We look for the pressure that brings the volume per atom of Ge5Te4S (I4/mmm) to 24.01 Å³, allowing a deviation of 0.09 Å³. Each run uses PET-OMat-S in UPET. We are restricted to runs at 0, 1, 2 and 4 GPa.

The search begins with a run at 0 GPa, which gives 25.97 Å³. The value so far is too high. Since pressure lowers the volume per atom, the next setting to try is 1 GPa, which gives 25.39 Å³.

A linear estimate based on the last two runs gives about 3.4 GPa. Running at the nearest setting, 4 GPa, yields 24.07 Å³. Since this value lies within the tolerance, no further run is needed.